Calculations with PBEsol in Quantum ESPRESSO, one candidate at a time, are used to find which of 10 crystals of space group Imm2 has a minimum direct gap of 0.78 eV, allowing 0.10 eV.

What earlier calculations tell us about the formation energy of the candidates is summarised in this table.

<table>
<tr><th>candidate</th><th>formation energy (eV/atom)</th></tr>
<tr><td>BaCaHf2O6</td><td>-3.45</td></tr>
<tr><td>BaCaTi2O6</td><td>-3.21</td></tr>
<tr><td>AlIn4AsP4</td><td>-0.26</td></tr>
<tr><td>MgSiO3</td><td>-2.70</td></tr>
<tr><td>ZnCd2Te3</td><td>-0.37</td></tr>
<tr><td>AlIn2N3</td><td>-0.48</td></tr>
<tr><td>BaHfAl2O6</td><td>-3.05</td></tr>
<tr><td>ScAlInN3</td><td>-0.98</td></tr>
<tr><td>BaCaZr2O6</td><td>-3.36</td></tr>
<tr><td>Al3B2As3P2</td><td>-0.14</td></tr>
</table>

The choice is guided by a trend seen in earlier results for crystals of space group Imm2: those with a higher formation energy mostly have a smaller minimum direct gap.

First in line is BaCaZr2O6, with a calculated minimum direct gap of 3.73 eV.

That is too high, so the next candidate should have a higher formation energy: ScAlInN3, with -0.98 eV/atom. It gives 2.06 eV.

The value lies above the target. A higher formation energy is needed, and AlIn4AsP4, with -0.26 eV/atom, gives 0.70 eV.

With that, the target of 0.78 eV is met within the tolerance, and the search has found its crystal after three runs.